**Matching a target Fermi velocity within crystals of space group Pmmm**

Search among 16 crystals of space group Pmmm for a Fermi velocity of 3.302 ×10⁵ m/s within 0.200 ×10⁵ m/s, calculating one candidate at a time with PBEsol in Quantum ESPRESSO. Volume per atom for each candidate, from earlier calculations:

```
candidate  volume per atom (Å³)
Co2NiPt                   11.74
PtIrWMo                   14.76
CoIrRuW                   13.19
InCuAgIr                  15.31
InNiAu2                   16.04
Fe2PdPt                   13.32
TiAlCoPt                  13.47
TiTaNb2                   17.20
TiVGe2                    14.71
TaCoNiRu                  12.64
TaNbMo2                   16.28
InCuAu2                   16.52
TiTaRe2                   15.31
AlNiAgPt                  13.78
NiRhRu2                   12.72
CoNiCuPt                  11.94
```

For crystals of space group Pmmm, earlier results link a larger volume per atom mostly to a higher Fermi velocity, which guides the next choice.

1. CoIrRuW first: 4.738 ×10⁵ m/s.
2. To bring the result down, CoNiCuPt was tried, having a smaller volume per atom of 11.94 Å³. It gives 2.302 ×10⁵ m/s.
3. The last two results, joined by a straight line, reach the target at a volume per atom of approximately 12.45 Å³. The next candidate is therefore TaCoNiRu (12.64 Å³), giving 2.913 ×10⁵ m/s.
4. That is too low, so the next candidate has a larger volume per atom: NiRhRu2, with 12.72 Å³. It gives 3.267 ×10⁵ m/s.

This crystal lies within tolerance of the target, and the search is complete.